Among 12 point defects in crystals that contain tellurium, one with a maximum gap near the Fermi level of 1.0 eV (tolerance 0.1 eV) is sought. Each candidate is calculated in turn at the PBE level in GPAW. Values of change in volume per atom for each candidate, from earlier calculations, are listed below.

```
candidate     crystal structure                                            defect  change in volume (%)
Zn2Cd4Te3Se3                 Cm                                          8.33% Al                −0.216
Zn4Cd4Te7Se                  Pm                                          12.5% Al                 1.315
Li2AlGaTe4                  I-4                                            25% Br                 2.853
ZnTe                      I-4m2  12.5% I, −1.2% biaxial strain in the (001) plane                 2.962
PbTe                  rock salt                        Ga-doped, cell of 32 atoms                −1.404
ZnBeTeSe                   P3m1                        Li-doped, cell of 36 atoms                 1.179
GeSn2Te2Se                 P3m1                        Ga-doped, cell of 24 atoms                −2.141
ZnCdTe2                     R3m                        Ag-doped, cell of 28 atoms                 0.314
Ge3TeSeS                     Cm                         P-doped, cell of 24 atoms                −3.118
Zn5Te3Se2                   R3m                        Al-doped, cell of 30 atoms                 1.472
ZnCd3Te4                  P-43m                        Cl-doped, cell of 32 atoms                 0.363
Al2CdTe4                    I-4                        Pb-doped, cell of 35 atoms                 2.490
```

The selection uses a trend from earlier results for point defects in crystals that contain tellurium: where the change in volume per atom is larger, the maximum gap near the Fermi level is mostly larger.

The first candidate is Ag-doped ZnCdTe2. Its maximum gap near the Fermi level comes out as 0.7 eV. Below target. Next is Pb-doped Al2CdTe4, with a larger change in volume per atom (2.490 %). Result: 1.0 eV. This meets the target of 1.0 eV, so the search ends with this crystal after two runs.